### Search over strain along [001] under uniaxial stress for the target band gap of Al2InSbAs2 (Imm2)

For Al2InSbAs2 (Imm2), the strain along [001] under uniaxial stress is varied until the band gap equals 0.984 eV within 0.004 eV. Each run is an r2SCAN calculation in GPAW. The accessible settings are limited to -3, -2, -1 and 0 %.

The search starts at 0 %, which gives 0.903 eV. Result of the first run, made at an extreme setting: too low. This leaves settings on one side only. -2 % is run next and gives 0.964 eV. Drawing a straight line through the last two points puts the target near -2.7 %. The run at -3 %, the closest available setting, gives 0.986 eV. The target of 0.984 eV is met within tolerance, and the search stops here.

For reference, the runs described above are tabulated here in chronological order.

| strain (%) | band gap (eV) |
|---|---|
| 0 | 0.903 |
| -2 | 0.964 |
| -3 | 0.986 |